# Tuning the uniaxial stress of TaNbN2 (P3m1) by strain along [11-20] under uniaxial stress

For TaNbN2 (P3m1), the aim is a uniaxial stress of 8.2 GPa within 1.0 GPa, reached by varying the strain along [11-20] under uniaxial stress. The runs use PBEsol in VASP. Calculations are available only at the settings -2, -1, +1 and +2 %.

The opening run is made at −2 % and gives −11.3 GPa. It is known that more stretching needs more tensile stress. As the result so far is too low, the search moves to +1 %, where the value is 5.4 GPa. The last step did not go far enough, so +2 % follows, with a result of 10.5 GPa. No setting in the available range achieves the target of 8.2 GPa within the tolerance. The results for +1 % and +2 %, which are neighbours, lie on either side of it. The nearer of the two is +2 %, at 10.5 GPa, and a straight line through both results crosses the target at approximately +1.5 %.

In the order in which they were performed, the runs are as follows.

| strain (%) | uniaxial stress (GPa) |
|---|---|
| −2 | −11.3 |
| 1 | 5.4 |
| 2 | 10.5 |